For Ti2MnOs (Heusler), the question is which pressure brings the density to 10.405 g/cm³ within 0.010 g/cm³. Calculations with SCAN in VASP were used to find out. It should be said that runs could only be carried out at 0, 1.5, 3, 4.5 and 6 GPa, and no intermediate settings were considered.

A first run was made at 0 GPa, and the result is 10.280 g/cm³. It is known that pressure raises the density. As the result up to this point was too low, this pointed towards 1.5 GPa, which gave 10.345 g/cm³. A straight line through the last two runs reaches the target at about 2.9 GPa. The nearest available setting is 3 GPa, which gives 10.408 g/cm³. This lies close enough to the target of 10.405 g/cm³, and the search was therefore stopped after three runs.